We determine the share of Pd replaced by Pt at which the lattice parameter a of CrPd4 (I4/m) reaches 6.0892 Å to within 0.0010 Å, using PBEsol calculations in the unnamed plane-wave code. The search is restricted to the discrete settings 0, 25, 62.5, 75 and 100 %.

The first calculation, at 62.5 %, gives 6.1024 Å. The value is too high. Since one run alone does not show which way to proceed, a further run is made at 100 %, which yields 6.1171 Å. A straight line through the last two runs reaches the target at approximately 29 %. The nearest available setting, 25 %, gives 6.0919 Å. The last step went the right way but stopped short of the target, so 0 % is tried next, returning 6.0887 Å. As this matches 6.0892 Å within the tolerance, the procedure is complete after four runs. The interpolated setting for exactly 6.0892 Å is approximately 3.9 %.